**Searching crystals of space group F-43m for a wanted bulk modulus**

Which crystal should we pick? The candidates are 9 crystals of space group F-43m. The goal is a bulk modulus of 51.85 GPa, within 6.00 GPa. We compute the bulk modulus of each candidate separately, with PBEsol in VASP. Each candidate's volume per atom is known from earlier calculations. The table lists them.

```
candidate,volume per atom (Å³)
LiMgAuSn,17.965
Li2AgSn,17.015
Si7SnC8,10.985
CaSO4,25.213
Si7GeC8,10.538
Y4MgZnS8,23.480
LaTiAlPbO6,11.376
Li2AuGe,14.503
Si7PbC8,11.173
```

For crystals of space group F-43m, past results show a trend. When the volume per atom is larger, the bulk modulus is mostly lower. We let this guide the search.

1. Candidate one is LaTiAlPbO6, with a result of 197.08 GPa.
2. Above the target, so the next candidate should have a larger volume per atom. Y4MgZnS8, at 23.480 Å³, gives 69.43 GPa.
3. Fit a straight line to the last two points. The target falls at a volume per atom of roughly 25.147 Å³. We pick CaSO4 (25.213 Å³), the nearest one left. We get 47.87 GPa.

This crystal is the one we were looking for.